Finding the pressure that gives TaNb4N5 (R-3m) the lattice parameter c we want

Which pressure gives TaNb4N5 (R-3m) a lattice parameter c of 38.0575 Å, to within 0.0100 Å? We find out by calculating with r2SCAN in VASP 6.6.1. The settings we can actually compute are 0, 1.5, 3, 4.5 and 6 GPa, and that is the full list.

Running first at 0 GPa, we get 38.1777 Å.

Right now we are too high. Here the physics helps: pressure usually shortens the lattice parameters. That points us to 3 GPa, which gives 38.0619 Å. We are within the tolerance now, so we can stop. In total it takes two runs.